How to set the strain along [001] under uniaxial stress so that C (diamond) reaches a chosen volume per atom

We want the strain along [001] under uniaxial stress at which C (diamond) has a volume per atom of 5.566 Å³, give or take 0.008 Å³. The runs below use PBE in GPAW 26.7.0. Only the following settings are available for the runs: -3, -2, -1 and 0 %.

The first run, at −3 %, gives 5.549 Å³. The value so far is too low. Since stretching a crystal usually gives it more volume, the next setting to try is −1 %, and that gives 5.634 Å³. Between −3 % and −1 % the value crosses the target, so −2 % is next. It comes out at 5.591 Å³. No setting hits the target. The neighbouring settings −3 % and −2 % give results on either side of 5.566 Å³, but neither is within the tolerance. The closer one is −3 %, with 5.549 Å³. A straight line between the two results reaches 5.566 Å³ at about −2.6 %.

All of the runs discussed so far, in the sequence they were performed:

| strain (%) | volume per atom (Å³) |
|---|---|
| −3 | 5.549 |
| −1 | 5.634 |
| −2 | 5.591 |